This search asks which strain along [001] under uniaxial stress gives SrTi2PbO6 (Imm2) a band gap of 2.66 eV, within 0.01 eV. The calculations are done with r2SCAN in the unnamed code. Runs can be done at -1.5, 0, +1.5 and +3 %, but not at any setting in between or beyond.

The search begins at 0 %, with a result of 2.57 eV. The value is below the target, but one run alone cannot tell us which way to move. A second run at −1.5 % gives 2.52 eV.

A straight line through the last two runs reaches the target at about +2.7 %. The nearest available setting is +3 %, which gives 2.66 eV. This lies within the tolerance, and we stop here after three runs.